You want to know which of 11 crystals that contain tungsten comes to a maximum zone-centre phonon frequency without LO shift of 278 cm⁻¹, give or take 8 cm⁻¹. I work through them one at a time with r2SCAN in GPAW.

Each candidate's mean atomic mass, already known beforehand, is in the table below.

```
candidate	mean atomic mass (u)
AgW (CsCl type)	145.86
TaW (Cmmm)	182.39
CuW (P4/nmm)	123.69
VW3 (Cmmm)	150.62
ReW (Cmmm)	185.03
PtW2 (fluorite)	187.59
AlNi2W (Heusler)	82.05
WMo2 (CdI2 type)	125.25
AlW (Cmmm)	105.41
WSi2 (P6_222)	80.00
WMo (CsCl type)	139.90
```

I let earlier results for crystals that contain tungsten guide the choice. In those, the maximum zone-centre phonon frequency without LO shift is mostly lower where the mean atomic mass is higher.

1. The first candidate is ReW, with a maximum zone-centre phonon frequency without LO shift of 198 cm⁻¹.
2. Too low, so I move to a lower mean atomic mass. VW3 has 150.62 u and comes out at 274 cm⁻¹.

This meets the target 278 cm⁻¹ within the tolerance, and the search ends with this crystal.